**Finding the pressure at which VSnS4 (Cmmm) reaches a target lattice parameter a**

Calculations at the PBEsol level in VASP 6.6.1 were used to locate the pressure at which VSnS4 (Cmmm) attains a lattice parameter a of 7.8352 Å, to within 0.0100 Å. Runs can be carried out only at 0, 1.5, 3 and 6 GPa, with no intermediate settings.

At 1.5 GPa, the initial run returns 7.9826 Å. With the current value too high, the choice of the next setting follows from the fact that pressure usually shortens the lattice parameters. Accordingly, 3 GPa is calculated next and yields 7.9289 Å. According to a linear estimate from the last two runs, the target is reached at about 5.6 GPa. At 6 GPa, the closest available setting, we find 7.8358 Å. The result lies close enough to 7.8352 Å to fall within the tolerance, and no further runs are needed.